Calculations with PBE+D3(BJ) in the unnamed plane-wave code are used to find which of 11 crystals of three elements has a maximum zone-centre phonon frequency without LO shift of 297 cm⁻¹. Candidates are taken one by one, and a deviation of up to 10 cm⁻¹ is accepted.

Earlier calculations give the bulk modulus for each candidate, as listed below.

| candidate | bulk modulus (GPa) |
|---|---|
| Zr2Te3Se (P3m1) | 35 |
| ReTeS (R3m) | 55 |
| SiSnS4 (P-4m2) | 30 |
| Ga3InS4 (P3m1) | 33 |
| WMo3S8 (P-6m2) | 62 |
| Zr3Se4S2 (C2/m) | 37 |
| WSeS (P-6m2) | 62 |
| GaIn3Se4 (Cm) | 28 |
| MgCdI4 (C2/m) | 18 |
| WMoO4 (Cm) | 105 |
| CaCdBr4 (P2/m) | 17 |

In crystals of three elements, as earlier results show, the maximum zone-centre phonon frequency without LO shift mostly rises with the bulk modulus: a higher bulk modulus goes with a higher maximum zone-centre phonon frequency without LO shift. This guides the search.

For a start, GaIn3Se4 is taken. Its maximum zone-centre phonon frequency without LO shift is 253 cm⁻¹.

The result is below the target. A crystal with a higher bulk modulus is next, Zr2Te3Se at 35 GPa, and it gives 233 cm⁻¹.

For Zr2Te3Se the value went the wrong way, contrary to the rule of thumb. The bulk modulus alone does not decide the outcome, and the search continues. Since the value is too low, ReTeS is chosen next for its higher bulk modulus, 55 GPa. It gives 377 cm⁻¹.

A straight line through the last two results puts the target at a bulk modulus of about 44 GPa. Of the remaining candidates, Zr3Se4S2 comes nearest, with 37 GPa, and gives 302 cm⁻¹.

This crystal is the one that was looked for, and the search ends after four runs.